This section seeks the biaxial strain in the (100) plane that brings the volume per atom of PtSnSe4 (P2/m) to 23.62 Å³ within 0.01 Å³, using a series of r2SCAN+D3(BJ) calculations in GPAW. The set of settings at which calculations were possible is limited to -0.5, 0, +0.5 and +1 %.

The starting point is 0 %, for which the calculation returns 23.56 Å³.

The search has so far produced a value that is too low. As stretching a crystal usually gives it more volume, the next run is made at +0.5 %, which returns 23.62 Å³.

This lies within the tolerance around the target of 23.62 Å³, and the search ends after two runs.